# Fermi velocity of TaC (rock salt) as a function of pressure

The aim here is to find the pressure at which TaC (rock salt) has a Fermi velocity of 10.079 ×10⁵ m/s, give or take 0.008 ×10⁵ m/s. Each run uses LDA in SIESTA. For this, the options are 0, 2, 4, 6 and 8 GPa, with nothing outside that list.

Run one is at 0 GPa and comes out at 9.958 ×10⁵ m/s. Run one used an extreme setting, and its value was too low. That leaves settings on one side only, and 2 GPa comes next, giving 10.000 ×10⁵ m/s.

By a linear estimate from the last two points, the target sits at about 5.8 GPa. The run at 6 GPa, the closest available, gives 10.079 ×10⁵ m/s. That is within tolerance of the target, so the search stops here after three runs.

For reference, the runs described so far are collected below in the order in which they were made.

| pressure (GPa) | mean Fermi velocity (×10⁵ m/s) |
|---|---|
| 0 | 9.958 |
| 2 | 10.000 |
| 6 | 10.079 |